**A target electron affinity among films with (001) faces that contain oxygen**

The aim is to find, among 12 films with (001) faces that contain oxygen, a crystal whose electron affinity is 4.583 eV within 0.100 eV. We calculate one candidate after another, using PBE in VASP 6.6.1. Before these calculations, the structures were relaxed with a different method, PBEsol.

Before starting, we gather the band gaps of the candidates from earlier calculations, as shown in the table below.

```
candidate,crystal structure,film,band gap (eV)
HfTiO4(001),P2/c,5.0 Å,2.85
GeSnO4(001),–,"8 Å, O at the surface",1.01
ZrGeO4(001),I4_1/a,5.3 Å,3.73
HfO2(001),I4_1/amd,10.5 Å,3.63
TiO2(001),I4_1/amd,7.2 Å,1.56
SnO2(001),P4_2/mnm,8.0 Å,0.63
LaNbO4(001),I4_1/a,11.5 Å,3.91
Ge2SnO6(001),C2/c,8.0 Å,1.08
MgTi2O5(001),Cmcm,5.0 Å,2.78
ZrTiO4(001),I4_1/a,5.2 Å,3.23
MgGeO3(001),C2/c,10.2 Å,2.46
Mg5Zn2O7(001),C2/m,13.2 Å,2.00
```

To choose the next candidate, we rely on a trend seen in earlier results for films with (001) faces that contain oxygen: a larger band gap mostly comes with a smaller electron affinity.

Our first choice is LaNbO4(001). Its electron affinity is 2.940 eV.

Since this falls short, the next candidate should have a smaller band gap. We take MgGeO3(001), with 2.46 eV, and get 3.821 eV.

Going by a linear estimate through the last two results, the target lies at a band gap near 1.21 eV. Among the remaining crystals, Ge2SnO6(001) is closest with 1.08 eV, and it gives 5.930 eV.

A straight line through the last two results puts the target at a band gap of about 1.96 eV. Of the candidates left, Mg5Zn2O7(001) comes nearest (2.00 eV), and it gives 2.460 eV.

A linear estimate from the last two results places the target near a band gap of 1.44 eV. The closest remaining candidate is TiO2(001), at 1.56 eV, which gives 4.640 eV.

Its value matches the target of 4.583 eV within the tolerance, so this is the crystal the search was meant to find.